Crystals that contain cobalt and their mean nearest-neighbour distances: finding a match

The goal is a mean nearest-neighbour distance of 2.7770 Å, with a tolerance of 0.0100 Å, among 10 crystals that contain cobalt. We work through them one by one with PBE calculations in the unnamed plane-wave code.

For each candidate the mean atomic mass is already available, as listed below.

```
candidate    structure  mean atomic mass (u)
Al2CoCu        Heusler                    44
CrAlCoSb          P2_1                    65
Co3Ni2Pt3          R3m                   110
NbCo3Ir3Mo          Pm                   118
La2Ga5In5Co      I-4m2                    97
CoPtSi4           R-3m                    61
CoNiP2           P-3m1                    45
LiAl2Co        Heusler                    30
Li4MnCo3O8        R-3m                    24
InFe2Co         P4/mmm                    71
```

Earlier results for crystals that contain cobalt show that those with a higher mean atomic mass mostly have a larger mean nearest-neighbour distance. That gives us a way to choose the next candidate.

So we try CrAlCoSb first, and the mean nearest-neighbour distance is 2.5222 Å. We're under the target, so the next candidate should have a higher mean atomic mass. La2Ga5In5Co has 97 u, and it comes out at 2.7782 Å. That is within the tolerance, so this crystal is the one we were looking for, found after two runs.